### Determination of the biaxial strain in the (0001) plane required for a given in-plane stress of Co2Ni2RuSi10 (R-3m)

The target is an in-plane stress of −1.7 GPa for Co2Ni2RuSi10 (R-3m), with a tolerance of 0.3 GPa. The biaxial strain in the (0001) plane is varied between runs, each calculated with SevenNet-l3i5 in SevenNet. At settings other than -2, -1, +1 and +2 %, no runs could be done.

The calculation at −2 % serves as a starting point and gives −2.7 GPa. It is known that more stretching needs more tensile stress. With the current value too low, the search therefore moves to −1 %, where the result is −1.5 GPa. This lies within the tolerance, and the search ends after two runs.